### MoP (WC type): finding the strain along [11-20] under uniaxial stress that gives the wanted Fermi velocity

At which strain along [11-20] under uniaxial stress does the Fermi velocity of MoP (WC type) come to 5.846 ×10⁵ m/s, within 0.010 ×10⁵ m/s? We run PBE calculations in VASP to find out. We restrict the search to -0.8, 0, +0.8 and +1.6 %, since the setup allows runs at these settings only.

We start at -0.8 % and get 6.116 ×10⁵ m/s. At the outermost setting the first run gives a value that is too high. The remaining candidates all lie on one side, and the next run, with 0 %, gives 6.044 ×10⁵ m/s.

Drawing a straight line through the last two results, we expect the target at about +2.20 %. The closest setting we can use is +1.6 %, which gives 5.844 ×10⁵ m/s. The result matches 5.846 ×10⁵ m/s within the tolerance, and the search stops after three runs.